The question for MoN (NiAs type) is which biaxial strain in the (10-10) plane gives a volume per atom of 10.080 Å³ within 0.010 Å³. Runs with PBE in VASP settle it. Only the settings 0, +0.75, +1.5 and +2.25 % can be computed, and the search is restricted to them.

The first run, at +2.25 %, gives 10.377 Å³. So far the result is too high. It is known that stretching a crystal usually gives it more volume. This points to +1.5 % as the next setting, which yields 10.275 Å³.

From the last two runs, a linear estimate gives +0.07 %. At 0 %, the closest available setting, the result is 10.080 Å³. This is within the tolerance, so the search stops here.